Goal: find the thickness of a film with (100) faces at which the density of states near the Fermi level of HfTiC (Cmmm) reaches 0.69 states/eV per atom, within 0.04 states/eV per atom. Calculations with PBE in Quantum ESPRESSO are used to answer this. Runs can be done at 3.5, 7.1, 10.6 and 14.1 Å only.

Starting point 7.1 Å yields 1.06 states/eV per atom.

The value lies above the target. Since one run cannot tell which direction helps, a second is made at 14.1 Å, with 0.71 states/eV per atom.

That is within tolerance, so the search stops here.